We now ask which of 9 crystals of space group I-4m2 has a maximum zone-centre phonon frequency without LO shift of 367.61 cm⁻¹, within 8.00 cm⁻¹. The maximum zone-centre phonon frequency without LO shift is calculated with PET-OMAD-S+D3(BJ) in UPET, one candidate at a time. The table below summarizes the bulk modulus of each candidate, taken from earlier calculations.

```
candidate   bulk modulus (GPa)
Al2BSb2As                   72
Ga4InP5                     81
Al2GaSbAs2                  64
In5SbAs2P2                  59
B5SbAs2P2                  142
Al2BSbAs2                   77
YSc2InN4                   187
MgZn2SeS2                   69
AlGa2As2N                   95
```

For crystals of space group I-4m2, earlier results suggest a simple trend: the bulk modulus and the maximum zone-centre phonon frequency without LO shift tend to rise together, so a higher bulk modulus mostly means a higher maximum zone-centre phonon frequency without LO shift. We let this trend guide the search.

The calculation for Ga4InP5 comes first and gives 377.70 cm⁻¹.

That lies above the target, so we look for a lower bulk modulus. The choice is Al2BSbAs2, whose bulk modulus is 77 GPa, and the result is 565.76 cm⁻¹.

The calculation for Al2BSbAs2 moved away from the target. This shows that the bulk modulus is not the only thing that counts, and we continue. Since the value is too high, the next candidate should have a lower bulk modulus. We take Al2GaSbAs2, with 64 GPa, which gives 366.55 cm⁻¹.

Since this falls within the tolerance, this crystal is the answer, found after three runs.